The task is to find, among 10 crystals with the wurtzite structure, a crystal whose maximum zone-centre phonon frequency without LO shift is 1114.36 cm⁻¹, to within 20.00 cm⁻¹. Each candidate is calculated in turn with optB88-vdW in SIESTA. The following table shows the volume per atom of the candidates, as found in earlier calculations.

```
candidate	volume per atom (Å³)
HgS	27.011
MgS	23.370
InN	16.314
CdS	26.021
GaN	11.867
CdSe	29.668
ZnS	20.495
MgTe	34.506
BN	6.036
SiSn	28.576
```

In earlier results for crystals with the wurtzite structure, the volume per atom and the maximum zone-centre phonon frequency without LO shift have mostly moved in opposite directions, so that a larger volume per atom usually means a lower maximum zone-centre phonon frequency without LO shift. We follow this pattern when choosing the next candidate.

For the first candidate, SiSn, the maximum zone-centre phonon frequency without LO shift is 341.58 cm⁻¹.

As the value falls short of the target, a crystal with a smaller volume per atom is chosen next. This is BN, at 6.036 Å³, and the result is 1121.58 cm⁻¹.

This crystal therefore meets the target, and the search stops after two runs.